# Finding a crystal with a given minimum direct gap among crystals that contain zinc

Among 13 crystals that contain zinc, we look for one whose minimum direct gap equals 3.2 eV to within 0.1 eV. The minimum direct gap is calculated with HSE06 in VASP, one candidate after another. The crystal structures used here had been relaxed beforehand with PBE. We already know the mean atomic mass of all the candidates, and it is given in the following table.

```json
[
  {"candidate": "ZnCd3O4", "structure": "P-43m", "mean atomic mass (u)": 58.33},
  {"candidate": "Zn2SeS", "structure": "P-4m2", "mean atomic mass (u)": 60.45},
  {"candidate": "ZnCdO2", "structure": "P-4m2", "mean atomic mass (u)": 52.45},
  {"candidate": "Mg2ZnS3", "structure": "P-3m1", "mean atomic mass (u)": 35.03},
  {"candidate": "V2Zn2O7", "structure": "C2/m", "mean atomic mass (u)": 31.33},
  {"candidate": "ZnO", "structure": "zinc blende", "mean atomic mass (u)": 40.69},
  {"candidate": "SrZn2As2", "structure": "P-3m1", "mean atomic mass (u)": 73.64},
  {"candidate": "Zn3TeSeS", "structure": "P3m1", "mean atomic mass (u)": 72.46},
  {"candidate": "ZnSnO3", "structure": "R3c", "mean atomic mass (u)": 46.42},
  {"candidate": "ZnF2", "structure": "fluorite", "mean atomic mass (u)": 34.46},
  {"candidate": "Zn5Cd2Te6S", "structure": "R3m", "mean atomic mass (u)": 96.38},
  {"candidate": "ZnHgSe2", "structure": "P3m1", "mean atomic mass (u)": 105.98},
  {"candidate": "TiZnBi2O6", "structure": "Amm2", "mean atomic mass (u)": 62.72}
]
```

Within crystals that contain zinc, earlier results show that a smaller minimum direct gap is mostly found together with a higher mean atomic mass, and we let this guide the choice.

We start with ZnSnO3, whose minimum direct gap comes out as 2.7 eV.

Since the value is too low, the search turns to a lower mean atomic mass, choosing ZnO (40.69 u). It gives 2.3 eV.

The result for ZnO moved away from the target, against the rule of thumb, so the mean atomic mass is evidently not all that counts. We nevertheless continue the search. To raise the result, a candidate with a lower mean atomic mass is selected: V2Zn2O7 (31.33 u), giving 3.9 eV.

By a linear estimate from the last two results, the target should lie at a mean atomic mass of about 35.42 u. The candidate left that comes nearest is Mg2ZnS3, with 35.03 u, and its result is 3.2 eV.

That falls within the tolerance, so the search ends here with this crystal after four runs.